The question is which of 11 crystals of four elements reaches an exciton binding energy of 1.304 eV, within 0.040 eV. Candidates are calculated one after another using HSE06+BSE in VASP 6.6.1. Geometries come from an earlier relaxation with HSE06+D3. From earlier calculations, refractive index at 589 nm with excitons for each candidate is as follows.

| candidate | refractive index at 589 nm, with excitons |
|---|---|
| PbH9C3Cl (P2_1/m) | 1.862 |
| H4CSN2 (P-42_1m) | 1.841 |
| TeH4CN2 (P2_1/c) | 1.989 |
| SnH9C3Cl (P2_1/m) | 1.773 |
| H4SeCN2 (Pnma) | 2.012 |
| H4CSN2 (P2_1/c) | 1.796 |
| H4SeCN2 (P2_1/c) | 1.854 |
| ZrWMoO8 (P3m1) | 2.063 |
| H4CN2O (P2_1/c) | 1.635 |
| GeH9C3Cl (P2_1/m) | 1.725 |
| AsPN2F4 (Cm) | 1.682 |

In crystals of four elements, refractive index at 589 nm with excitons is a useful guide, since earlier results mostly pair a higher refractive index at 589 nm with excitons with a smaller exciton binding energy.

A first calculation for H4CN2O gives 2.003 eV.

The value lies above the target. A higher refractive index at 589 nm with excitons is called for, and H4CSN2 (P-42_1m), at 1.841, gives 2.471 eV.

H4CSN2 (P-42_1m) breaks the rule of thumb: its result lies further from the target. The refractive index at 589 nm with excitons does not settle everything, and the search continues. Since the value is too high, H4SeCN2 (Pnma) is tried next for its higher refractive index at 589 nm with excitons of 2.012. It gives 1.440 eV.

The last two results give a linear estimate of about 2.035 for the refractive index at 589 nm with excitons. Among the remaining crystals ZrWMoO8 is closest, at 2.063. It gives 1.314 eV.

Close enough to 1.304 eV, so this crystal is the one looked for.